Our task is to find the strain along [100] under uniaxial stress that brings the density of SnSiO4 (Cmmm) to 5.939 g/cm³, within 0.005 g/cm³. Each trial is a calculation with r2SCAN, run in VASP 6.6.1. The available settings are limited to -1.6, -0.8, 0, +0.8 and +1.6 %. Other settings cannot be computed.

The search begins at 0 %, and this run gives 5.914 g/cm³. Here the result is too low. Since stretching a crystal usually lowers its density, we can tell where to look rather than guess. The next run uses -0.8 %, and it yields 5.940 g/cm³. The result lies within the tolerance, so no further runs are needed. The runs can also be interpolated. This gives about -0.769 % as the setting for exactly 5.939 g/cm³.